### Tuning the volume per atom of BaTiO3 (Amm2) by biaxial strain in the (100) plane

The aim of this search is to find the biaxial strain in the (100) plane at which the volume per atom of BaTiO3 (Amm2) reaches 13.76 Å³, within 0.04 Å³. Each setting is checked by a calculation with SevenNet-l3i5 in SevenNet 0.13.0. Runs are possible only at the following settings: -2.4, -1.2, 0, +1.2 and +2.4 %.

The search begins at 0 %, where the calculation gives 13.57 Å³. The latest result is too low. The next setting is taken from the side indicated by the fact that stretching a crystal usually gives it more volume, so the search proceeds to +1.2 %, where the value is 13.78 Å³. The result is within the tolerance, so the workflow accepts it and stops the search. If the results are interpolated, exactly 13.76 Å³ corresponds to a setting of about +1.09 %.